The task: find the biaxial strain in the (110) plane that gives InSb (zinc blende) a mean nearest-neighbour distance of 2.798 Å, within 0.002 Å. We calculate with LDA in VASP 6.6.1. We restrict the search to the settings we can compute, which are -1.6, -0.8, 0, +0.8 and +1.6 %.

We start at +1.6 %. The result is 2.808 Å. Physics points the way here: stretching a crystal usually moves its atoms apart. With the value too high, we pick +0.8 %. The result is 2.803 Å. We draw a straight line through the last two results. It hits the target near 0.00 %. We run at 0 %, the closest setting, and get 2.797 Å. The result is within the tolerance, so no further run is needed.